### Adjusting share of Ga replaced by Al to bring GaCuO2 (R-3m) to a target density

I search for the share of Ga replaced by Al that gives GaCuO2 (R-3m) a density of 5.98 g/cm³ (tolerance 0.08 g/cm³), calculating with LDA in Quantum ESPRESSO 7.5. The settings available to me are 0, 33.3, 66.7 and 100 %, and no others.

The first setting I try is 0 %. Result: 6.50 g/cm³. Result of the first run too high, and that run used the extreme setting at its end of the range. So I can only move one way. 33.3 % gives 6.12 g/cm³. Still short of the target in the same direction, so next is 100 %. Result: 5.28 g/cm³. The target lies between the results at 33.3 % and 100 %, so I run 66.7 % next, between the two. Result: 5.72 g/cm³. Search finished with no setting inside the tolerance. 33.3 % and 66.7 % sit next to each other and their results enclose 5.98 g/cm³. The better of the two is 33.3 %, giving 6.12 g/cm³. A straight line through both results crosses 5.98 g/cm³ at about 45 %.

The table below gives every run in the order it was made.

\begin{tabular}{lr}
\hline
share replaced (\%) & density (g/cm³) \\
\hline
0 & 6.50 \\
33.3 & 6.12 \\
100 & 5.28 \\
66.7 & 5.72 \\
\hline
\end{tabular}